Selecting one of the crystals of space group P-43m by its band gap

Among 11 crystals of space group P-43m, we look for one with a band gap of 2.49 eV ± 0.10 eV. Candidates are calculated one by one with PBEsol in PySCF. Structure relaxation had been done beforehand with r2SCAN. The mean atomic mass of each candidate is already known:

| candidate | mean atomic mass (u) |
|---|---|
| ZnHg3S4 | 99.42 |
| Ga3BN4 | 34.50 |
| Si5Ge3 | 44.79 |
| GaAl3N4 | 25.84 |
| Ga4BiP3 | 72.60 |
| GaB3N4 | 19.77 |
| Ga4AsP3 | 55.84 |
| Ga3InAs4 | 77.96 |
| Ge5Sn3 | 89.91 |
| Sn7C | 105.37 |
| Ga4SbP3 | 61.70 |

In earlier results on crystals of space group P-43m, the band gap was mostly smaller for those with a higher mean atomic mass. This trend guides the choice.

GaAl3N4 is calculated first and gives 3.33 eV. The result lies above the target. A crystal with a higher mean atomic mass comes next, Si5Ge3 (44.79 u), and gives 0.36 eV. A linear estimate from the last two results places the target near a mean atomic mass of 31.20 u. The closest candidate left is Ga3BN4, at 34.50 u, which yields 2.48 eV. This crystal is the match, and the search concludes.